Looking for the pressure that gives In (I4/mmm) a density of 7.29 g/cm³ (within 0.06 g/cm³). Using PET-OMat-S in UPET. We can compute at 0, 2, 4 and 8 GPa and at no other settings.

First calculation at 0 GPa gives 6.93 g/cm³.
Value too low at this point. Pressure raises the density, so we try 2 GPa next. The run gives 7.27 g/cm³.
This is within the tolerance of the target. The search ends.